The task is to find, among 11 crystals that contain lithium, one with a Young's modulus of 99 GPa within 4 GPa. Candidates are calculated one after another using PET-OMAD-S in UPET. Earlier calculations have already provided the volume per atom for all the candidates, which are listed here.

\begin{tabular}{lr}
\hline
candidate & volume per atom (Å³) \\
\hline
Li4I3Cl (Pm-3m) & 23.7 \\
Li2TaPO6 (P4/m) & 9.5 \\
K2Li2SeS (Imma) & 22.4 \\
LiMgP (half-Heusler) & 17.7 \\
Li2PtSb (F-43m) & 15.5 \\
Li2In2Te3S (C2) & 29.5 \\
LiNbS2 (P6\_3/mmc) & 15.4 \\
NaLi2AgS2 (P-4m2) & 18.1 \\
NaLi3Cr2O8 (C2/m) & 11.5 \\
LiSiGe (R3m) & 18.4 \\
Li2AlRh (F-43m) & 13.1 \\
\hline
\end{tabular}

In earlier results for crystals that contain lithium, crystals with a larger volume per atom have usually had a lower Young's modulus. The search makes use of this trend.

The search begins with Li2In2Te3S, for which the result is 31 GPa.

Since the value is too low, we try Li4I3Cl, whose volume per atom is smaller at 23.7 Å³. The result is 39 GPa.

Too low. A smaller volume per atom should help, so LiSiGe is next, with a volume per atom of 18.4 Å³. It gives 68 GPa.

A linear estimate from the last two results suggests a volume per atom of about 12.7 Å³. Among those left, Li2AlRh is nearest, with 13.1 Å³. Its result is 101 GPa.

That matches the target of 99 GPa within the tolerance, and the search is complete after four runs.